Calculations with PBEsol in VASP are used to find the biaxial strain in the (10-10) plane at which the electronic permittivity of Al2GaN3 (P-3m1) comes to 6.146, within 0.020. The choice is limited to 0, +1.2, +2.4 and +3.6 %, since these are the only settings at which runs can be made.

At 0 %, the first run yields 5.905. The first run used a setting at one end of the available range, and its result was too low. Only settings on one side of it remain, so the next run uses +2.4 %, which gives 6.132. The result lies within the tolerance, and the search stops here.